Among 14 crystals of four elements, we look for one with an effective hole mass of 1.721 mₑ within 0.100 mₑ, calculating the effective hole mass with mBJ in VASP for one candidate at a time. The calculations start from crystal structures relaxed with r2SCAN. Earlier calculations give the band gap of each candidate, as the following table lists.

```
candidate,structure,band gap (eV)
Sc2AlGa2N5,C2/m,2.194
Rb2KAsF6,Fm-3m,5.820
TaFePb2O6,C2/m,1.672
MgSc4ZnSe8,F-43m,1.439
Ag4SeSO8,F222,2.668
BeAl2SiAs4,I-42m,1.869
ZnCd2HgS4,Pc,2.005
Hf2Sn2SeS7,Cm,1.002
Tl2AgBiCl6,Fm-3m,2.536
Al4Ga2As3P3,Pm,2.033
ZrHfSn2O8,P-1,4.177
Cd4Te2SeS,P3m1,1.335
BaSr2Zr3O9,P-3m1,4.247
Ta3NbAl4O16,Immm,2.855
```

Earlier results establish a rule that holds for crystals of four elements: the band gap and the effective hole mass mostly rise together. This rule steers the search.

The first candidate is ZnCd2HgS4, and its effective hole mass comes out as 0.494 mₑ.

The value falls short of the target, so we move to BaSr2Zr3O9, whose band gap of 4.247 eV is larger. It gives 1.512 mₑ.

Since the result is too low, the next candidate has a larger band gap. We choose Rb2KAsF6 (5.820 eV) and obtain 2.801 mₑ.

None of the untried candidates has a band gap between 4.247 eV and 5.820 eV, the range in which the results so far and the search rule place the wanted crystal. The search therefore ends after three runs without finding it. The closest value belongs to BaSr2Zr3O9, at 1.512 mₑ.